# A target effective hole mass among crystals that contain cadmium

Which of 14 crystals that contain cadmium has an effective hole mass of 0.12 mₑ, within 0.02 mₑ? Candidates are calculated one at a time with PBE using VASP. Previously calculated values of the minimum direct gap are shown below. Each row is one candidate.

<table>
<tr><th>candidate</th><th>structure</th><th>minimum direct gap (eV)</th></tr>
<tr><td>CaZnCdS3</td><td>P3m1</td><td>1.54</td></tr>
<tr><td>SrCdTeO</td><td>Cmcm</td><td>0.30</td></tr>
<tr><td>MgZnCd2S4</td><td>I-4</td><td>1.76</td></tr>
<tr><td>ZnCd3Te2Se2</td><td>Cmm2</td><td>0.45</td></tr>
<tr><td>ZnBe5Cd3Hg3S12</td><td>P31m</td><td>0.81</td></tr>
<tr><td>Be2CdHgTe4</td><td>P3m1</td><td>0.74</td></tr>
<tr><td>Zn2CdSeS2</td><td>P3m1</td><td>0.54</td></tr>
<tr><td>Zn2CdS3</td><td>P3m1</td><td>1.39</td></tr>
<tr><td>HfCdO3</td><td>Cm</td><td>2.20</td></tr>
<tr><td>TiCdCu2Te4</td><td>I-42m</td><td>0.42</td></tr>
<tr><td>Be2Cd3S5</td><td>R3m</td><td>1.61</td></tr>
<tr><td>CdSiCS</td><td>P3m1</td><td>0.66</td></tr>
<tr><td>MgCd3SeS3</td><td>Pm</td><td>1.25</td></tr>
<tr><td>Cd5TeSe4</td><td>I-4m2</td><td>0.37</td></tr>
</table>

The choice of candidate relies on earlier results for crystals that contain cadmium. In those results, the effective hole mass is mostly larger where the minimum direct gap is larger. The first candidate is MgZnCd2S4. Its effective hole mass comes out as 0.42 mₑ. The value exceeds the target. The search moves to a smaller minimum direct gap. MgCd3SeS3 has 1.25 eV and gives 0.39 mₑ. The value is too high. The next crystal, Be2CdHgTe4, has a smaller minimum direct gap of 0.74 eV. The result is 0.23 mₑ. By a straight line through the last two results, the target lies near a minimum direct gap of 0.39 eV. The next candidate is Cd5TeSe4, with 0.37 eV. It gives 0.13 mₑ. The result is within the tolerance of the target. This crystal is the answer, found after four runs.